**The maximum atomic spin moment of films that contain germanium and a search for a target value**

The task is to find which of 10 films that contain germanium comes to a maximum atomic spin moment of 2.723 μB, allowing 0.050 μB. The candidates are calculated with PBEsol in the unnamed code, one at a time. The table below lists the mean nearest-neighbour distance of each candidate, taken from earlier calculations.

```
candidate,crystal structure,film,mean nearest-neighbour distance (Å)
Mn2CoIrGe2(11-20),P-6m2,8.3 Å,2.43
VNi4Si2Ge(100),–,"9 Å, V at the surface",2.32
MnReGe2(001),P2_1,9.6 Å,2.39
YMn2GeC(100),Cmcm,3.7 Å,2.03
TiMnRhGe(110),F-43m,8.4 Å,2.50
VCo6Ge6(10-11),P6/mmm,3.7 Å,2.30
HfFe6Ge6(10-11),P6/mmm,3.8 Å,2.37
MgMnGe(100),P4/nmm,3.8 Å,2.50
Al9Co8Ru2Ge(101),–,"11 Å, Ge at the surface",2.43
Ti3Mn3Rh3SiGe2(110),–,"13 Å, Si at the surface",2.51
```

For films that contain germanium, previous calculations suggest that a larger mean nearest-neighbour distance usually goes together with a larger maximum atomic spin moment. The search made use of this trend. The search starts with VCo6Ge6(10-11), which gives 1.782 μB. The result lies below the target, so Ti3Mn3Rh3SiGe2(110) is tried next, as its mean nearest-neighbour distance is larger (2.51 Å). It gives 2.702 μB. This is within the tolerance of the target, so this crystal is the one that was looked for.